This search looks among 11 crystals that contain indium for a Debye temperature of 559.03 K, within 10.00 K, calculating one candidate at a time with PET-OMAD-S in UPET 0.3.1.

Below, the known mean atomic mass is given for each candidate.

```
candidate     structure  mean atomic mass (u)
In3BSb2As2         Amm2                 93.58
In5Sb4P             R3m                109.21
Al3GaIn4N8         P3m1                 45.13
In2HgTe4            I-4                134.38
AlIn4N5             R3m                 55.63
GaIn3SbN3            Pm                 72.25
Y3Al3In2N8           Cm                 43.09
Al2InPt           P-3m1                 90.97
In2SbAs          Pmn2_1                106.58
Y2Sc3Al3InN9       P31m                 35.25
Ga2In3As3P2         R3m                 77.06
```

Guiding the choice here is a trend from earlier results for crystals that contain indium, in which a higher mean atomic mass mostly comes with a lower Debye temperature.

The search begins with Ga2In3As3P2, which gives 276.65 K. Too low. Next comes Y2Sc3Al3InN9, whose mean atomic mass is lower at 35.25 u, and it gives 722.77 K. Drawing a straight line through the last two results points to a mean atomic mass of about 50.60 u. AlIn4N5, with 55.63 u, is nearest among those left and gives 402.29 K. The last two results, joined by a straight line, suggest a mean atomic mass near 45.66 u. Next is Al3GaIn4N8 (45.13 u), the closest remaining, with 492.89 K. Using a straight line through the last two results, the target mean atomic mass is about 37.46 u. Among the remaining candidates Y3Al3In2N8 is closest, at 43.09 u, and yields 563.78 K. Here the result falls within the tolerance, identifying this crystal as the one looked for.